### Crystals of space group Cm that contain selenium: selection by mean nearest-neighbour distance

A search was made among 10 crystals of space group Cm that contain selenium for a mean nearest-neighbour distance of 2.669 Å, within 0.020 Å, with each candidate calculated in turn using PBE in CP2K.

The following table gives the mean atomic mass of each candidate, which was known before the search began.

| candidate | mean atomic mass (u) |
|---|---|
| Tl3AsSe2S | 125 |
| Zn8TeSeS6 | 58 |
| Cu2AuAsSe3S | 83 |
| CdSnTeSe | 109 |
| LiSbSe2 | 72 |
| TiSnSe2S2 | 65 |
| TaBiSe4 | 118 |
| NbBiSe4 | 103 |
| Ge2SnTe2Se | 100 |
| VBiSe4 | 96 |

Earlier work on crystals of space group Cm that contain selenium had shown a general tendency for a higher mean atomic mass to accompany a larger mean nearest-neighbour distance, and the search followed this tendency. Starting with TiSnSe2S2, the calculation gave 2.508 Å. The value lay below the target, so the search moved to a higher mean atomic mass. For Cu2AuAsSe3S, with 83 u, the calculation gave 2.378 Å. The result for Cu2AuAsSe3S moved away from the target, contrary to the rule of thumb, which showed that the mean atomic mass was not the only factor. To raise the result, a candidate with a higher mean atomic mass was selected, namely Tl3AsSe2S (125 u). It gave 2.667 Å. The crystal was therefore the one sought, and the search concluded.